The question is at which pressure the effective hole mass of RbPbI2Br (Pmmm) reaches 0.21 mₑ, within 0.01 mₑ. I answered it with PBEsol calculations in GPAW. At the moment the only settings I can compute are 0, 1.5, 3 and 6 GPa.

The first run, at 1.5 GPa, gives 0.32 mₑ. That is too high. One run doesn't show which way to go, so I made a second one at 0 GPa. It gives 0.38 mₑ.

The linear estimate from the last two runs is about 4.2 GPa. I used 3 GPa, the closest setting, and got 0.27 mₑ. From the last two runs, a linear estimate gives about 4.6 GPa. The closest available choice is 6 GPa. The result there is 0.21 mₑ. This one is within the tolerance. The search is finished.